Here we search 15 crystals of four elements for one with a maximum zone-centre phonon frequency without LO shift of 184.0 cm⁻¹, accepting a deviation of 20.0 cm⁻¹. The calculations, made one candidate at a time, use LDA in CP2K. Earlier calculations have already given the volume per atom of every candidate. These values are collected in the following table.

```
candidate	structure	volume per atom (Å³)
AlBSbP	P3m1	18.86
AlGa2SbAs2	Imm2	24.12
SnPb2TeS2	Immm	26.41
GaTlAsP	Pmm2	24.27
Cd4Pb2Se3S3	P3m1	28.56
Bi2TeSeS	R3m	28.04
Ga4SbAsP2	P-42m	22.21
GaCuAsCl	R3m	17.22
Cs2HgSnTe4	I-42m	36.68
ScAl2GaN4	P3m1	11.33
Cu2ZnSnS4	I-42m	18.88
Ga2InSbAs2	Imm2	25.72
Y2GaInSe6	P-6m2	26.26
InSbTe2S	R3m	27.21
Al3BiAsP	Imm2	23.99
```

Earlier results for crystals of four elements show that those with a larger volume per atom mostly have a lower maximum zone-centre phonon frequency without LO shift. We use this trend to guide our choice.

1. The first candidate is AlGa2SbAs2, with a calculated maximum zone-centre phonon frequency without LO shift of 363.3 cm⁻¹.
2. The result exceeds the target. Following the rule of thumb, we move to a larger volume per atom and calculate Cd4Pb2Se3S3, whose volume per atom is 28.56 Å³. The result is 291.2 cm⁻¹.
3. A straight line through the last two results places the target at a volume per atom of about 35.16 Å³. Of the remaining candidates, Cs2HgSnTe4 comes nearest, with 36.68 Å³, and it gives 184.0 cm⁻¹.

Since the value lies within the tolerance, this is the crystal we set out to find. In total the search required three runs.